# Screening crystals of space group C2/m for a given bulk modulus

Which of 12 crystals of space group C2/m has a bulk modulus of 109 GPa, within 9 GPa? The bulk modulus is calculated for one candidate at a time, with PET-MAD-S 1.6 in UPET 0.3.1.

The following table shows the volume per atom for each candidate, taken from earlier calculations.

```
candidate	volume per atom (Å³)
AgSbS3	25.71
Ti2Nb3N5	10.25
AlGaSe3	22.45
HfTiN2	10.68
ZrTaNbN3	11.27
NaLi5Br2Cl4	19.00
Al2CuRh	13.57
HfMoO5	14.29
WSn2O5	16.69
Ti2MoSnS8	20.74
Rb12IBr10Cl	35.73
HfTiPt2S8	20.68
```

In crystals of space group C2/m, the volume per atom and the bulk modulus mostly move in opposite directions, as earlier results show. Those with a larger volume per atom thus tend to have a lower bulk modulus. This guided the search. Rb12IBr10Cl is calculated first. Its bulk modulus comes out as 16 GPa. This falls short of the target. AgSbS3 is chosen next, since its volume per atom of 25.71 Å³ is smaller. The result is 15 GPa. For AgSbS3, the value went the wrong way. So the volume per atom alone does not decide the result. The search goes on. With the result below the target, we turned to NaLi5Br2Cl4, whose volume per atom of 19.00 Å³ is smaller, and found 30 GPa. The value is too low. The search moves to a smaller volume per atom. Al2CuRh, with 13.57 Å³, gives 136 GPa. By a linear estimate, the target lies at a volume per atom of about 14.95 Å³. The nearest candidate left is HfMoO5 (14.29 Å³). It gives 110 GPa. This is the crystal that was looked for. No further crystals were checked.